To identify a crystal with a band gap of 4.9 eV (tolerance 0.2 eV) among 9 crystals of space group C2/c, candidates were calculated sequentially with PBEsol in VASP. Known values of the mean atomic mass for all candidates are given in the following table.

| candidate | mean atomic mass (u) |
|---|---|
| Pb2TeSe5 | 117 |
| LaB3O6 | 27 |
| SiGe | 50 |
| HfTi2N3 | 53 |
| CsSbO2 | 72 |
| NiPd3 | 94 |
| Cd2P3I | 74 |
| KAlSe2 | 56 |
| CsLuC2O6 | 43 |

Earlier results for crystals of space group C2/c show that those with a higher mean atomic mass mostly have a smaller band gap. This guides the choice of candidates.

The first candidate is KAlSe2. Its band gap comes out as 2.6 eV. Too low. Moving to a lower mean atomic mass, the next run is LaB3O6 (mean atomic mass 27 u), with a result of 5.0 eV. This crystal is the one sought, and the search ends.